In this part I wanted to find out at which biaxial strain in the (110) plane the in-plane stress of In2BiSb (P4mm) reaches 0.80 GPa, within 0.10 GPa. To answer this I ran calculations with PBE+D3(BJ) in VASP. Runs were possible only at -2.4, -1.2, +1.2 and +2.4 %, so I had to choose from these values.

I began with a run at +2.4 %, which gave 1.34 GPa. Because more stretching needs more tensile stress, and my value was too high, I tried -1.2 % next and obtained -0.83 GPa. I drew a straight line through my last two results, which crosses the target near +1.5 %. The nearest setting available was +1.2 %, giving 0.79 GPa. Since this lies within the tolerance, I took it as the final result and stopped.